The aim is to find, among 13 crystals that contain tin, one with a transverse speed of sound of 2.816 km/s within 0.080 km/s. Candidates are calculated one at a time with r2SCAN+rVV10 in the unnamed plane-wave code. The mean nearest-neighbour distance of every candidate is known from previous calculations and is tabulated as follows.

```
candidate    structure  mean nearest-neighbour distance (Å)
Sn3PbTe4         Pm-3m                                 3.19
ZrTiSnPbO6         R3m                                 2.03
Sn3TeSeS          P3m1                                 2.92
ZrTiSn2O6          R3m                                 2.00
HfAl2SnO6       P4/mmm                                 1.97
SnPb3Te4         Pm-3m                                 3.23
Ca2SnO4           Pbam                                 2.15
LuSc3Au4Sn4      P-43m                                 2.79
Ge3Sn            P-4m2                                 2.52
HfGeSn2O8           Pm                                 1.97
Ca4SnPbO8         P2/m                                 2.18
Lu3ScAu4Sn4      P-43m                                 2.82
CdSn2Se2S         P3m1                                 2.87
```

Within crystals that contain tin, earlier data show that crystals with a larger mean nearest-neighbour distance mostly have a lower transverse speed of sound. This is used to direct the search. Starting with Sn3TeSeS, the result is 1.727 km/s. As the value is below the target, Ca4SnPbO8 is tried next, having a smaller mean nearest-neighbour distance (2.18 Å). It yields 3.468 km/s. From a straight line through the last two points, a mean nearest-neighbour distance of about 2.46 Å is expected to meet the target. Ge3Sn comes closest at 2.52 Å and gives 2.781 km/s. This crystal fulfils the requirement. No further candidates are examined.